Runs with PBEsol in VASP are used to find the share of Sb replaced by P at which GaIn3Sb4 (Amm2) reaches a mean nearest-neighbour distance of 2.56 Å. A deviation of up to 0.01 Å is accepted. Calculations are available only at 0, 25, 50, 75 and 100 %.

At 25 %, the first run gives 2.62 Å.
The target is lower than this. To learn which way to go, a second run is made at 0 %. It yields 2.74 Å.
The value moved away from the target. So the search turns to 50 %, on the other side. The value there is 2.56 Å.
The target of 2.56 Å is reached within the tolerance. The search ends after three runs.